Searching crystals of four elements for a target minimum direct gap

We searched 14 crystals of four elements for a minimum direct gap of 2.280 eV (tolerance 0.070 eV), calculating one candidate after another with r2SCAN in GPAW 26.7.0.

Earlier calculations give the volume per atom of each candidate:

```
candidate            volume per atom (Å³)
Mg2Zn2SeS3 (P3m1)                    21.8
TaPbNO2 (P4/mmm)                     13.3
Ag3Bi2SbSe6 (P-3m1)                  24.5
CsRbPtI6 (F-43m)                     42.1
AlCdS2Cl (P2/m)                      22.8
BaSrTi2O6 (Imm2)                     12.6
Al3In2SbAs4 (Cm)                     26.1
Mg3HgTe2S2 (P3m1)                    28.4
Ga5InAs3P3 (Cm)                      22.5
CaZr2PbO6 (P4/mmm)                   14.1
BaTi2PbO6 (P4/mmm)                   12.5
AlIn2As2P (Imm2)                     25.4
ZrHfTiO6 (P3m1)                      10.3
TiSi2GeO8 (Imm2)                      8.9
```

For crystals of four elements, earlier results show that a larger volume per atom mostly goes with a smaller minimum direct gap. The choice of candidate follows this.

1. The search starts with AlCdS2Cl, giving 2.092 eV.
2. Since the value falls short, we chose Ga5InAs3P3, with a smaller volume per atom of 22.5 Å³, and obtained 1.110 eV.
3. With Ga5InAs3P3 the result drifted away from the target, against expectation from the volume per atom. So the volume per atom is not all that counts, and we went on. Since the value falls short, we chose ZrHfTiO6, with a smaller volume per atom of 10.3 Å³, and obtained 2.406 eV.
4. Linearly, the target should lie at a volume per atom of about 11.5 Å³. The nearest remaining crystal is BaTi2PbO6 (12.5 Å³), which gives 2.298 eV.

This is the crystal sought, so the search ends here.